The pressure is varied for Mg2IBr3 (P3m1). The aim is a lattice parameter a of 3.85 Å, with a tolerance of 0.01 Å. VASP computes each run with r2SCAN+rVV10. The search is limited to the settings 0, 1, 2 and 3 GPa.

We start at 0 GPa. The result is 3.92 Å.
The value so far is too high. We know that pressure usually shortens the lattice parameters. The next setting is therefore 1 GPa. It gives 3.88 Å.
Draw a straight line through the last two points. It meets the target near 1.7 GPa. At 2 GPa, the closest setting, we get 3.85 Å.
The result is close enough to 3.85 Å. No further run is needed.